Goal: among 13 crystals of space group P4/mmm, a crystal with a Debye temperature of 354.3 K (within 10.0 K). Each candidate was run singly with SevenNet-0 in SevenNet 0.13.0.

Values of mean nearest-neighbour distance from earlier calculations, one per candidate:

```
candidate	mean nearest-neighbour distance (Å)
Cd2TeSe	2.9780
Al2NiRh	2.5596
NaLaTi2O6	2.1004
YPbPS	2.9030
Cr5Ni4Pt	2.5257
BaSn2PbO6	2.2451
Ba2NbInO6	2.2124
Sr2HfRuO6	2.1811
TiTaCo6	2.5381
Ba2ZrRuO6	2.2230
LiNiO2	1.9539
LiGe2BiO6	2.0374
CsLaSn2O6	2.2360
```

The next candidate was chosen using earlier results for crystals of space group P4/mmm, in which a larger mean nearest-neighbour distance mostly came with a lower Debye temperature.

A first calculation on NaLaTi2O6 gave a Debye temperature of 599.2 K. Too high, so a crystal with a larger mean nearest-neighbour distance was taken next: YPbPS (mean nearest-neighbour distance 2.9030 Å). It gave 254.9 K. Linear estimate from the last two results: target at a mean nearest-neighbour distance of about 2.6713 Å. Closest remaining candidate was Al2NiRh (2.5596 Å). Result: 320.9 K. Below target, so the search went to Cr5Ni4Pt, whose mean nearest-neighbour distance of 2.5257 Å is smaller. Result: 398.6 K. Since the value was too high, the next candidate needed a larger mean nearest-neighbour distance. TiTaCo6, at 2.5381 Å, was run and gave 355.5 K. That matched the target of 354.3 K within the tolerance, and the search among crystals stopped here.